### Which of the crystals that contain tantalum has the wanted formation energy

Which of these 11 crystals that contain tantalum reaches a formation energy of -2.8876 eV/atom, to within 0.1000 eV/atom? Candidates were calculated one by one, LDA in VASP. Known mean nearest-neighbour distances from earlier calculations, per candidate:

| candidate | mean nearest-neighbour distance (Å) |
|---|---|
| TiTaSi4 (Amm2) | 2.4892 |
| TaNbCu2O6 (R32) | 1.9440 |
| TaVO5 (Pm) | 1.8139 |
| TaRu2N3 (P-6m2) | 2.1067 |
| TaNbN2 (Pmm2) | 2.1986 |
| KNaTaNbO6 (R3) | 2.0657 |
| TiTaCo6 (P4/mmm) | 2.4740 |
| TaVN2 (P4/mmm) | 2.1096 |
| LuScTa2O8 (I-4m2) | 1.8886 |
| ZrTa3C4 (Pmmm) | 2.2181 |
| Ta4P3C (Pm-3m) | 2.4354 |

The choice is guided by earlier results for crystals that contain tantalum, where a larger mean nearest-neighbour distance mostly came with a higher formation energy.

First candidate: Ta4P3C, with a formation energy of -0.2891 eV/atom. Too high. Moving to a smaller mean nearest-neighbour distance, I ran TaNbCu2O6 (mean nearest-neighbour distance 1.9440 Å) and got -2.3106 eV/atom. Since the value is too high, a smaller mean nearest-neighbour distance is needed. TaVO5, with 1.8139 Å, gives -2.8336 eV/atom. That is close enough to -2.8876 eV/atom to be within the tolerance, so this crystal is the one sought.